The target is a transverse strain of 0.189 % for MoSe2 (R3m), within 0.020 %. We calculate with PET-OMat-S+D3(BJ) in UPET to locate the strain along [0001] under uniaxial stress that gives it. Runs are available at -2, -1, +1 and +2 % and at no other setting.

We start at +2 % and obtain −0.142 %.
With the value too low, the study turns to the side that the physics favours, because a crystal that is stretched in one direction usually shrinks across it. It runs +1 % and obtains −0.076 %.
The last two runs define a straight line that hits the target at about −3.0 %. We calculate at the nearest available setting, −2 %, which gives 0.191 %.
The result lies within the tolerance, which ends the search after three runs.

The table below lists every run described above, in the order we carry them out.

```
strain (%)  transverse strain (%)
2                          −0.142
1                          −0.076
−2                          0.191
```